Among 12 point defects in crystals that contain gallium, we seek a maximum gap near the Fermi level of 0.951 eV, allowing a deviation of 0.050 eV. Calculations with PBEsol in VASP proceed one candidate at a time.

Previous calculations provide the distance to the site's neighbours of all candidates, and the following table summarizes them.

| candidate | crystal structure | defect | mean distance to neighbours (Å) |
|---|---|---|---|
| Sc2GaN3 | I4/mmm | Zr-doped, cell of 30 atoms | 2.218 |
| Ga2InAsP2 | Imm2 | Sn-doped, cell of 30 atoms | 2.640 |
| AlGa2InO6 | R3 | Zn-doped, cell of 40 atoms | 2.126 |
| Sc3GaIn2N6 | P3m1 | Ti-doped, cell of 36 atoms | 2.160 |
| Al3GaSb3As | R3m | Hg-doped, cell of 32 atoms | 2.725 |
| AlGaSbAs | R3m | Se-doped, cell of 28 atoms | 2.556 |
| ScAlGa2N4 | P-42m | 12.5% C | 2.020 |
| Al2Ga3InN6 | P3m1 | Hg-doped, cell of 48 atoms | 2.203 |
| AlGaCu2O4 | P-3m1 | Cd-doped, cell of 32 atoms | 2.165 |
| Al2GaInN4 | Pm | Sn-doped, cell of 32 atoms | 2.128 |
| GaIn3P4 | Amm2 | Sn-doped, −0.75% biaxial strain in the (001) plane, cell of 32 atoms | 2.599 |
| Al2Ga5As6P | R3m | Sb-doped, cell of 42 atoms | 2.584 |

The choice of the next candidate follows a trend seen in earlier results for point defects in crystals that contain gallium: a larger distance to the site's neighbours mostly comes with a smaller maximum gap near the Fermi level.

The first candidate is ScAlGa2N4 with 12.5% C, and its maximum gap near the Fermi level comes out as 1.456 eV.

We are above the target and move to Hg-doped Al2Ga3InN6, whose distance to the site's neighbours of 2.203 Å is larger. This gives 0.966 eV.

Here the result agrees with the target of 0.951 eV, which identifies this crystal as the one sought.